Minimum direct gap of MoS2 (single layer) as a function of biaxial strain in its plane

Task: find the biaxial strain in its plane at which the minimum direct gap of MoS2 (single layer) reaches 1.435 eV, within 0.020 eV. Calculations with PBE in Quantum ESPRESSO. Runs are available only at 0, +1.2, +2.4 and +3.6 %.

Start at 0 %. Result: 1.683 eV. Result of the first run is above the target. That run already sat at the limit of the range, so the search can only move one way. +1.2 % gives 1.555 eV. From a linear fit to the last two runs, target near +2.3 %. Closest setting +2.4 % gives 1.438 eV. This is within the tolerance around the target of 1.435 eV, so the search ends here after three runs.